The goal is a maximum lasting d-shell moment of 0.138 μB, to within 0.007 μB, among 9 crystals that contain carbon. Candidates are calculated one after another with PBEsol+DMFT in w2dynamics. The calculations use structures relaxed previously with r2SCAN. The DMFT results are for the paramagnetic state at 600 K. The candidates and their maximum instantaneous d-shell moments, as obtained in earlier calculations:

| candidate | max. instantaneous moment of a d shell (μB) |
|---|---|
| Cr4BC (I422) | 1.902 |
| TaMoC2 (Pmm2) | 1.717 |
| Ni2BC (P2_1/m) | 1.044 |
| TiTaNb2C2 (P3m1) | 1.682 |
| V2C (CdI2 type) | 1.770 |
| Ti6AlSnC2 (Fm-3m) | 1.614 |
| In2Ni6C (Fm-3m) | 1.012 |
| ZrMo2CN2 (Imm2) | 1.737 |
| TiCrSiC3 (P3m1) | 2.224 |

Among crystals that contain carbon, a larger maximum instantaneous d-shell moment has mostly gone with a larger maximum lasting d-shell moment in earlier results, and the search uses this.

First run: Ni2BC, giving 0.058 μB. Too low, so next comes a crystal with a larger maximum instantaneous d-shell moment: TiTaNb2C2, at 1.682 μB. It gives 0.097 μB. Below the target. Next is TaMoC2, whose maximum instantaneous d-shell moment is larger at 1.717 μB, with a result of 0.136 μB. This crystal matches the target value 0.138 μB, so the search stops after three runs.